### Matching a target defect formation energy within phosphorus interstitials

Problem: which of 9 phosphorus interstitials has a defect formation energy of 3.6 eV, within 0.1 eV? The defect formation energy is calculated with SevenNet-l3i5 in SevenNet 0.13.0, one candidate at a time.

Earlier calculations give the following values of maximum shift of a host atom for the candidates.

```
candidate   crystal structure                                                                     defect  max. shift of a host atom (Å)
B2AsP                   P-4m2                                           P interstitial, cell of 33 atoms                          0.986
KMgP                   P4/nmm                                           P interstitial, cell of 25 atoms                          1.069
AlGa2PN2                   Cm                                           P interstitial, cell of 25 atoms                          0.695
TaNb5AsP5                  Cm                                           P interstitial, cell of 37 atoms                          1.905
GaP                     I-4m2  P interstitial, +1.2% biaxial strain in the (001) plane, cell of 33 atoms                          0.832
Ga4Sb3P                  Amm2                                           P interstitial, cell of 33 atoms                          1.291
Ga2In6As7P                 Pm                                           P interstitial, cell of 33 atoms                          1.016
Al2PN                    P3m1   P interstitial, −2% biaxial strain in the (0001) plane, cell of 37 atoms                          1.750
MoP                   WC type                                           P interstitial, cell of 37 atoms                          0.440
```

To choose the next candidate, use the trend seen earlier for phosphorus interstitials: those with a larger maximum shift of a host atom mostly have a lower defect formation energy.

Starting with the P interstitial in TaNb5AsP5, the result is 2.4 eV. Too low. Next is the P interstitial in Ga4Sb3P, chosen for its smaller maximum shift of a host atom of 1.291 Å, and it gives 1.2 eV. Contrary to expectation, the value for the P interstitial in Ga4Sb3P lies further from the target. Clearly more than maximum shift of a host atom matters, so the search goes on. To bring the value up, the P interstitial in MoP is taken next, since its maximum shift of a host atom is smaller (0.440 Å). The result is 3.6 eV. The search therefore ends here, after three runs, with the crystal that reaches 3.6 eV.